I looked for the biaxial strain in the (100) plane that brings the minimum direct gap of TiGeO4 (Cmmm) to 1.304 eV, within 0.010 eV, using PBE+U in SIESTA 5.4.2. Keep in mind that runs are only possible at -2, -1, 0, +1 and +2 %, so the answer has to be one of those settings.

The first run, at 0 %, gives 1.228 eV. That falls short of the target. To find the direction, the second run is at -1 %, giving 1.299 eV. That sits within the tolerance of the target, so no further runs are needed. Total: two runs.